## Controlling the density of Cd2SeS (P3m1) through the share of Se replaced by Te

To locate the share of Se replaced by Te giving a density of 5.01 g/cm³ (within 0.01 g/cm³) for Cd2SeS (P3m1), a series of PBE calculations was run in VASP 6.6.1. The grid of settings comprised 0, 25, 50, 75 and 100 % only.

The search began at 100 %, where the value was 5.15 g/cm³. A value that was too high came from the first run, which used an extreme setting. The remaining settings all lay on one side, so 75 % was taken next, with a result of 5.12 g/cm³. The change was in the right direction but insufficient. Continuing to 25 % gave 5.04 g/cm³. From the last two points, a linear estimate put the target at roughly 6 %. The closest setting, 0 %, was used next and gave 4.99 g/cm³. Between 0 % and 25 %, two adjacent settings, the results enclosed the target of 5.01 g/cm³, but neither came within the tolerance. The closer of the two was 0 %, which gave 4.99 g/cm³. By linear interpolation, the target would be reached at about 10 %.